Finding a wanted volume per atom among crystals of space group Pm-3

Which of 8 crystals of space group Pm-3 has a volume per atom of 19.9 Å³, within 0.5 Å³? We calculate the volume per atom one candidate at a time with PBE in VASP.

We already have the mean atomic mass for all candidates, as listed below.

```
candidate,mean atomic mass (u)
Be,9.01
SrScH6,17.33
NaRhH6,16.49
Mg6ZrN,31.38
Hf7S,160.19
CaB6,14.99
Zr6RuGe,90.13
PdB6,24.47
```

Earlier results give us a hint for crystals of space group Pm-3. Those whose mean atomic mass is higher mostly have a volume per atom that is larger, so we pick candidates with that in mind.

1. Our first calculation is for PdB6, and it gives a volume per atom of 8.5 Å³.
2. With the result below the target, the next choice is Zr6RuGe, which has a higher mean atomic mass of 90.13 u. Its result is 20.2 Å³.

That lies close enough to 19.9 Å³, so this is the crystal the search was meant to find.